The task is to pick out, among 11 crystals of space group R3m, one with a formation energy of -0.9734 eV/atom, within 0.0300 eV/atom. Each candidate is calculated in turn with PBEsol in Quantum ESPRESSO.

Each candidate's mean nearest-neighbour distance has been calculated before, and those values are collected below.

| candidate | mean nearest-neighbour distance (Å) |
|---|---|
| NiS | 2.211 |
| SrAg4SbP | 2.737 |
| AlIn3Sb2P2 | 2.609 |
| CdPbTe2 | 2.885 |
| Ga5As3P2 | 2.392 |
| Nb3CN | 2.167 |
| TaNbCN | 2.178 |
| GaInSb2 | 2.694 |
| Ga2AsP | 2.380 |
| MgScGaO4 | 1.969 |
| NbAu3Te3Se | 2.595 |

Past results for crystals of space group R3m suggest that a larger mean nearest-neighbour distance mostly comes with a higher formation energy. The search leans on that tendency when picking candidates. For Ga5As3P2, the first crystal tried, the result is -0.3414 eV/atom. The value lies above the target. A smaller mean nearest-neighbour distance is needed, and TaNbCN, with 2.178 Å, gives -0.9610 eV/atom. That falls inside the tolerance, so this is the crystal the search set out to find.